The question here concerns InP (zinc blende): what pressure brings its lattice parameter a to 5.8217 Å, give or take 0.0070 Å? Calculations with PBEsol, carried out in Quantum ESPRESSO 7.5, provide the answer. Runs can be made at 0, 2, 4 and 6 GPa, but not at values in between or beyond these.

The search opens with a run at 6 GPa, and the result is 5.7284 Å. The result up to this point is too low. It is known that pressure usually shortens the lattice parameters, so the setting has to be shifted accordingly, and with 4 GPa the calculation gives 5.7714 Å.

The linear estimate based on the two most recent runs is about 1.7 GPa. Since 2 GPa is the nearest setting available, we calculate there and find 5.8195 Å. That is within the tolerance around the target of 5.8217 Å, which brings the search to an end.

The runs described above are gathered in the table that follows, arranged in the order in which they were performed.

```
pressure (GPa)   a (Å)
6               5.7284
4               5.7714
2               5.8195
```